Which of 10 crystals that contain sulfur has a band gap of 0.968 eV, within 0.090 eV? To answer this, the band gap is calculated with r2SCAN in the unnamed code for one candidate after another. The following table gives the mean atomic mass of every candidate. These values are known beforehand.

| candidate | structure | mean atomic mass (u) |
|---|---|---|
| Hg4Se3S | P3m1 | 133.92 |
| InBiS2 | P2_1/m | 96.98 |
| Sn4Te3S5 | R3m | 84.83 |
| CdAg2SnTe3S | P1 | 107.71 |
| Sr2MgS3 | P-3m1 | 49.29 |
| MgZn5Te5S | P3m1 | 85.11 |
| Cd3TeS2 | P-3m1 | 88.16 |
| Cd6TeSeS4 | P3m1 | 84.11 |
| Ga2CuPS2 | I-4m2 | 49.68 |
| GaPSe2S2 | C2 | 53.79 |

Earlier results for crystals that contain sulfur show that those with a higher mean atomic mass mostly have a smaller band gap. This guides the choice of candidates.

1. We start with Hg4Se3S, which gives 0.000 eV.
2. The result is below the target. We therefore move to a crystal with a lower mean atomic mass, namely InBiS2 (96.98 u), which gives 0.000 eV.
3. Since the value is too low, the next choice is Cd6TeSeS4, with a lower mean atomic mass of 84.11 u. The result is 0.222 eV.
4. This is too low, so the next candidate has a lower mean atomic mass: GaPSe2S2, whose mean atomic mass is 53.79 u. It gives 2.170 eV.

The search stops here. Based on the results collected and the rule used for the search, the crystal we are looking for should have a mean atomic mass between 53.79 u and 84.11 u, but no candidate that has not yet been tried lies in that interval. The nearest value found was 0.222 eV, for Cd6TeSeS4.